# Finding the share of Ni replaced by Al that gives Ni (fcc) a desired volume per atom

The question here is at which share of Ni replaced by Al the volume per atom of Ni (fcc) reaches 11.446 Å³, within 0.100 Å³. Calculations with PBE in CP2K are used to answer it. Calculations are available only at the following settings: 0, 25, 75 and 100 %.

Starting at 100 %, the result is 16.432 Å³. Starting at the limit of the range, the first run gave too high a value. The remaining settings all lie on one side of it. Of these, 75 % comes next. Its run gives 14.165 Å³. A straight line through the last two runs reaches the target at about 45 %. The nearest available setting is 25 %, which gives 11.391 Å³. The result lies within the tolerance of the target value, so no further runs are needed.